The search described below seeks the pressure at which CsLiZnF4 (P4/mmm) has a lattice parameter a of 3.9953 Å, within 0.0060 Å, with every run done with r2SCAN in VASP 6.6.1. Runs are available at 0, 2, 4, 6 and 8 GPa and at no other settings, which means the setting in question can only be one of these.

Starting at 0 GPa, the calculation gives 4.0339 Å. It is known that pressure usually shortens the lattice parameters. With the current value too high, this pointed the search toward 2 GPa, and the run there gave 3.9982 Å. This lies within the tolerance, so the search ends here after two runs.